The question is which pressure gives GaInAsN (R3m) a density of 6.02 g/cm³, within 0.02 g/cm³. It was answered by calculations with PBE in VASP. Bear in mind that we can only look at 0, 2, 4 and 8 GPa, since those are the settings for which runs can be done here.

The first run, at 0 GPa, gives 5.77 g/cm³. The value so far is too low. Since pressure raises the density, the next setting to try is 2 GPa, which gives 5.91 g/cm³.

A straight line through the last two runs reaches the target at about 3.6 GPa. The nearest available setting is 4 GPa, which gives 6.03 g/cm³. That is close enough to the target of 6.02 g/cm³, and the search ends.

The table below lists every run described above, in the order in which they were made.

```
pressure (GPa),density (g/cm³)
0,5.77
2,5.91
4,6.03
```